The question is which pressure brings the refractive index of Cs4I3Br (Im-3m) to 1.856, within 0.010. Each run uses PBE in VASP. The search is limited to runs at 0, 1.5, 3 and 6 GPa.

The first run, at 1.5 GPa, gives 1.836. Too low so far. With a single run the direction is unknown, so 6 GPa is tried next: 1.966. The results at 1.5 GPa and 6 GPa bracket the target. At 3 GPa, between them, the result is 1.887. No setting meets the target of 1.856. It lies between the results of the neighbouring settings 1.5 GPa and 3 GPa, but neither is within tolerance. The closest is 1.5 GPa, at 1.836. A straight line between the two results reaches the target at about 2.1 GPa.

The table below lists each run in the order it was made.

```
pressure (GPa)  long-wavelength refractive index
1.5                                        1.836
6                                          1.966
3                                          1.887
```